### Finding the strain along [001] under uniaxial stress at which NiSi (Pmmn) reaches a given volume per atom

To find the strain along [001] under uniaxial stress that gives NiSi (Pmmn) a volume per atom of 11.21 Å³ within 0.01 Å³, I ran r2SCAN calculations in VASP. The available settings for runs are -4.5, -3, -1.5 and 0 %, and no others.

Run one, at -4.5 %: 11.16 Å³.
The value so far is too low. Since stretching a crystal usually gives it more volume, the next run was -1.5 %, which gave 11.27 Å³.
From a straight line through the last two points, the target falls at about -3.1 %. At -3 %, the nearest setting, the result is 11.21 Å³.
This meets the target of 11.21 Å³ within the tolerance, and the search stops after three runs.